# Search among crystals that contain tin for a target effective electron mass

Among 9 crystals that contain tin, one with an effective electron mass of 0.568 mₑ is sought. The tolerance is 0.020 mₑ. Candidates are calculated one after another with optB88-vdW in VASP. Atomic positions and cells were relaxed beforehand with PBEsol.

The table shows the band gap for each candidate. These values were obtained in earlier calculations.

```
candidate  structure  band gap (eV)
CdSnO3           R-3           1.19
MgCu2SnS4        I-4           0.38
SiGe4SnN8         Pm           1.80
ZnSnO3           R-3           1.54
LaNbSn2O6      Fm-3m           1.25
Zr2HfSnO8        P-1           2.70
Ce2SnO6        P-3m1           1.49
CsRbSnF6        P3m1           5.55
ZrHfSn2O8        P-1           2.72
```

Among crystals that contain tin, a larger band gap mostly goes with a larger effective electron mass. The search uses this to pick candidates. Candidate 1 is ZnSnO3, with an effective electron mass of 0.197 mₑ. Too low a value calls for a larger band gap. The next candidate is Zr2HfSnO8, at 2.70 eV. The result is 0.562 mₑ. The result matches the target of 0.568 mₑ within the tolerance. The search ends with this crystal.